The aim is the pressure that brings the minimum direct gap of HfSnO4 (P-4m2) to 2.509 eV within 0.020 eV. The calculations use PBE in GPAW 26.7.0. The geometries entering these calculations had been relaxed with PBEsol. Calculations are available only at 0, 5, 10, 15 and 20 GPa.

The first run, at 0 GPa, gives 2.137 eV. Because the first run, at the end of the range, produced a value below the target, the search continued on the only side left. The run at 5 GPa gave 2.280 eV.

A straight line through the two most recent points meets the target near 13.0 GPa. The run at 15 GPa, the nearest possible setting, yields 2.518 eV. The result meets the target of 2.509 eV within the tolerance, ending the search after three runs.